Our goal is a crystal with a minimum direct gap of 1.7 eV, within 0.1 eV, among 10 crystals of space group P-3m1. With vdW-DF-C09 in SIESTA, we calculate one candidate at a time until we find one. Before starting, we gather the volume per atom of each candidate from earlier calculations in the following table.

```
candidate,volume per atom (Å³)
CdH2O2,9.527
Lu2GaInO6,13.565
Sc2GeSb2Te7,30.403
La2O3,16.023
Sc2GeSb2Se7,25.081
Al2GaInO6,10.435
Sc2GeSb2S7,21.980
Mg3P2,19.662
Sc2Ge2Se5,23.474
Sc2GaN3,10.691
```

The choice of candidates is guided by earlier results for crystals of space group P-3m1, in which a larger volume per atom mostly comes with a smaller minimum direct gap. The first candidate is La2O3, and the calculation gives 3.9 eV. Too high. A crystal with a larger volume per atom should bring us closer, so we try Sc2GeSb2Te7 with 30.403 Å³, which gives 0.5 eV. A straight line through the last two results puts the target at a volume per atom of about 25.328 Å³. Of the candidates left, Sc2GeSb2Se7 is closest, at 25.081 Å³. It gives 0.5 eV. Because the value is below the target, we look for a smaller volume per atom and take Mg3P2 (19.662 Å³). Its result is 1.7 eV. This crystal is therefore the one we were looking for, and the search ends here.